Here we search 14 crystals of space group I-4m2 for a volume per atom of 10.31 Å³ within 0.60 Å³. We run r2SCAN calculations in VASP, one candidate after the other. The table below lists the mean atomic mass of each candidate, which is already known.

| candidate | mean atomic mass (u) |
|---|---|
| Al3Ga2In2As7 | 70 |
| CuPtTeS | 105 |
| ZrHf2TiN4 | 69 |
| YTaO4 | 56 |
| Zr2Hf2CN2 | 83 |
| In2CuAsSe2 | 88 |
| Si7Pb3 | 82 |
| Si4GeC5 | 25 |
| Al2InSbAs2 | 73 |
| Cd3Hg2Te4Se | 133 |
| HfVCN | 64 |
| Zr2SiGeO8 | 34 |
| Zn5TeSe4 | 77 |
| TiMoC | 52 |

Among crystals of space group I-4m2, a higher mean atomic mass has mostly gone with a larger volume per atom in earlier results. This tells us where to look first.

1. For Al2InSbAs2, our first candidate, the calculation gives 26.82 Å³.
2. Since we are above the target, we move to a lower mean atomic mass. The candidate is Si4GeC5 (25 u), and it gives 10.66 Å³.

This crystal meets the target of 10.31 Å³ within the tolerance, so it is the one we were looking for. The search took two runs.